Crystals that contain tin: selection by effective electron mass

Question: which of 11 crystals that contain tin has an effective electron mass of 0.16 mₑ, within 0.02 mₑ? The effective electron mass is calculated with PBEsol in VASP 6.6.1, one candidate at a time. The candidates and their band gap, taken from earlier calculations:

| candidate | structure | band gap (eV) |
|---|---|---|
| ZrGe2SnO8 | Pmm2 | 0.9 |
| SrCa3Hf2Sn2O12 | P-4 | 4.2 |
| BaTi2SnO6 | Imm2 | 1.4 |
| Hf3SnO8 | Amm2 | 3.0 |
| Hf2GeSnO8 | P2/m | 1.9 |
| BaSnPbO4 | Cmc2_1 | 2.7 |
| ZrHfGeSnO8 | Pm | 2.0 |
| ZnCdSnO4 | Pmma | 0.5 |
| K2SnF6 | Fm-3m | 5.4 |
| SrAl2SnO6 | R32 | 0.7 |
| SnPbBiSbCl2O4 | Amm2 | 1.8 |

Earlier results for crystals that contain tin show that those with a larger band gap mostly have a larger effective electron mass. This guides the choice of candidates.

1. Starting with BaSnPbO4 gives 0.49 mₑ.
2. The result is too high. ZnCdSnO4, with a smaller band gap of 0.5 eV, follows and gives 0.15 mₑ.

This crystal satisfies the tolerance for the target value 0.16 mₑ, which ends the search after two runs.